The task is to find which of 12 crystals of four elements has a Debye temperature of 200.3 K, within 10.0 K. The Debye temperature is calculated for one candidate at a time with SevenNet-l3i5 in SevenNet 0.13.0.

Known values of the mean atomic mass are available for all candidates and are given in the following table.

| candidate | mean atomic mass (u) |
|---|---|
| LaFeSO2 (P4/mmm) | 51.8 |
| Al4CoNiRh2 (I4mm) | 53.9 |
| InCuAgPt (Pmmm) | 120.3 |
| Na2MnZnO4 (P-6m2) | 28.8 |
| HfSiSn2O8 (Immm) | 47.7 |
| CaTaNb2O6 (Amm2) | 50.3 |
| NiIr3Si3Ge (Pm) | 99.0 |
| In2CdSiO6 (R-3) | 46.6 |
| Sr2GePbO6 (Fm-3m) | 55.1 |
| BaCoCuAs2 (I-4m2) | 81.9 |
| AlGaIn6N8 (Cm) | 56.1 |
| MnFe2Ni5Pd4 (Pmm2) | 73.8 |

Among crystals of four elements, a higher mean atomic mass has in earlier results mostly gone with a lower Debye temperature, and the choice is made accordingly.

Starting with In2CdSiO6, the calculated Debye temperature is 460.3 K. As the result lies above the target, InCuAgPt is chosen next for its higher mean atomic mass of 120.3 u. It yields 198.3 K. With this result the target of 200.3 K is met within the tolerance, and the search among the crystals ends here.